Which of these 8 crystals with the rock-salt structure has a minimum direct gap of 6.728 eV, within 0.200 eV? The minimum direct gap is calculated with TPSS in Quantum ESPRESSO, one candidate at a time. Before these calculations, all structures had been relaxed with r2SCAN.

The candidates and their known values of mean atomic mass are listed below.

```
candidate  mean atomic mass (u)
ZnO                       40.69
SrS                       59.84
BaO                       76.66
MgO                       20.15
SrO                       51.81
LiF                       12.97
LiBr                      43.42
LiCl                      21.20
```

Among crystals with the rock-salt structure, a higher mean atomic mass has mostly gone with a smaller minimum direct gap in earlier results, and the search uses that as a guide.

The search begins with LiBr, at 5.207 eV. Too low. We move to a lower mean atomic mass and try LiCl (21.20 u), which gives 6.655 eV. That matches the target of 6.728 eV, so the search ends here.